Our candidates are 11 films that contain zinc. The goal is an electron affinity of 2.70 eV, within 0.06 eV. Each calculation uses HSEsol in VASP and covers one crystal. The structures used here come from an earlier relaxation with r2SCAN.

From earlier calculations, each candidate has a known band gap. The table collects them.

| candidate | crystal structure | film | band gap (eV) |
|---|---|---|---|
| ZnHgTeSe(11-20) | R3m | 8.6 Å | 1.679 |
| MgZnSe2(10-10) | R-3m | 5.5 Å | 1.859 |
| ZnSnSb2(110) | I-42d | 4.4 Å | 1.015 |
| ZnHg2Te3(010) | Imm2 | 6.9 Å | 1.669 |
| ZnSiN2(11-20) | P3m1 | 7.6 Å | 2.305 |
| MgZnO2(001) | I4_1/amd | 6.4 Å | 2.819 |
| MgZn4S5(11-20) | R3m | 3.9 Å | 4.154 |
| Zn5TeSeS3(010) | Imm2 | 3.9 Å | 2.777 |
| MgZn3CdSe5(100) | Imm2 | 6.1 Å | 2.628 |
| LaZnSbO(100) | P4/nmm | 8.4 Å | 1.181 |
| MgZn2CdO4(010) | Amm2 | 8.0 Å | 0.646 |

Among films that contain zinc, a larger band gap mostly goes with a smaller electron affinity, according to earlier results. That helps us pick the next candidate. We begin with MgZn2CdO4(010) and get 4.98 eV. The result is too high. We move to a larger band gap and take MgZnO2(001) (2.819 eV). It gives 2.69 eV. So the search ends here, after two runs. This is the crystal we wanted.